Volume per atom of HfTiO4 (I-4m2) as a function of biaxial strain in the (001) plane

For HfTiO4 (I-4m2), which biaxial strain in the (001) plane gives a volume per atom of 12.454 Å³? Within 0.009 Å³ is close enough. Calculations with PBEsol in Quantum ESPRESSO will tell. Calculations can be run at -2.4, -1.6, -0.8 and 0 %, and at no other setting.

Run one, at 0 %, returns 12.627 Å³.

So far the value is too high. Since stretching a crystal usually gives it more volume, the search moves to -0.8 %. The result is 12.565 Å³.

From the last two runs, a linear estimate gives roughly -2.23 %. The closest setting we can use is -2.4 %. There the value is 12.449 Å³.

That lies within the tolerance. The search is complete after three runs.